The search covers 13 crystals of two elements. Target: a density of 5.9 g/cm³, tolerance 0.4 g/cm³. Each candidate is calculated separately with PBEsol in VASP.

The candidates and their known mean atomic mass values are as follows.

| candidate | mean atomic mass (u) |
|---|---|
| PtGe15 (F-43m) | 80.3 |
| LaTl (CsCl type) | 171.6 |
| MoBi (WC type) | 152.5 |
| Ag2Au (I4/mmm) | 137.6 |
| ZnSb (Pbca) | 93.6 |
| Ti2O (P6_3/mmc) | 37.2 |
| LaZn2 (Imma) | 89.9 |
| NbSi (rock salt) | 60.5 |
| TiAl3 (Pmm2) | 32.2 |
| Si3N4 (I-43d) | 20.0 |
| BiTe (rock salt) | 168.3 |
| VSi2 (I4/mmm) | 35.7 |
| PtAs2 (Pa-3) | 115.0 |

For crystals of two elements, earlier results show that those with a higher mean atomic mass mostly have a higher density. The next candidate is chosen on this basis.

The search starts with LaZn2, which gives 7.0 g/cm³. To bring the value down, a crystal with a lower mean atomic mass is taken: PtGe15, at 80.3 u. Its result is 5.9 g/cm³. The target of 5.9 g/cm³ is met by this crystal, and the search stops here.